The task is to find the strain along [010] under uniaxial stress that gives YW6P4Cl4 (P-1) a mean nearest-neighbour distance of 2.4841 Å within 0.0006 Å. Each run is a PBE calculation in Quantum ESPRESSO. The set of possible settings is fixed: -2.4, -1.6, -0.8 and 0 %.

The first run, at 0 %, gives 2.4870 Å.

So far the value is too high. The next setting follows from the fact that stretching a crystal usually moves its atoms apart, which points to −1.6 %. Its result is 2.4803 Å.

Drawing a straight line through the last two results gives roughly −0.69 %. The next run is at −0.8 %, the nearest available setting, and gives 2.4840 Å.

That meets the target within the tolerance, and the search ends there.